# Which of the crystals that contain indium has the wanted formation energy

From 9 crystals that contain indium, find one with a formation energy of -0.4881 eV/atom, to within 0.0600 eV/atom. Candidates are calculated singly with PBEsol in Quantum ESPRESSO. Given data: the mean nearest-neighbour distance of every candidate, taken from earlier calculations.

```
candidate  structure  mean nearest-neighbour distance (Å)
YAl2InO6       P-3m1                               1.9340
AlIn5Cu3        P3m1                               2.6292
AlIn4Sb5       I-4m2                               2.7767
AlGa4InN6         P3                               1.9379
Al3InP3N        Pmm2                               2.2402
AlInP2        Pmc2_1                               2.4064
Sc3AlInN5       I4mm                               2.1282
AlIn3SbP3       Pmm2                               2.4896
GaIn2Bi3        C222                               3.0476
```

Since earlier results for crystals that contain indium mostly pair a larger mean nearest-neighbour distance with a higher formation energy, this trend directs the search.

The first candidate is AlIn5Cu3, with a formation energy of -0.0316 eV/atom.

Too high. Next is AlInP2, chosen for its smaller mean nearest-neighbour distance of 2.4064 Å, and it gives -0.3851 eV/atom.

From the last two results, a linear estimate points to a mean nearest-neighbour distance of about 2.3415 Å. Of the remaining crystals, Al3InP3N, at 2.2402 Å, is nearest. It gives -0.4997 eV/atom.

That matches the target of -0.4881 eV/atom, and the search stops after three runs.